### Finding the share of Sb replaced by As at which Al3GaSb4 (P-43m) reaches a given volume per atom

The task is to determine at which share of Sb replaced by As the volume per atom of Al3GaSb4 (P-43m) comes to 26.177 Å³ within 0.300 Å³. Each run is an r2SCAN calculation in VASP. The setting cannot be varied freely here, because results can be obtained at 0, 25, 50, 75 and 100 % and at no other values.

Our first run is made at 25 %, and it gives 27.659 Å³. This is too high, and a single run does not tell us which way to go, so we make a second run at 0 %. It gives 29.395 Å³. A linear estimate from the last two points puts the target at roughly 46 %, so the next run is at 50 %, the nearest setting we can use. It yields 26.001 Å³. That is close enough to 26.177 Å³ to meet the tolerance, and the search is therefore finished.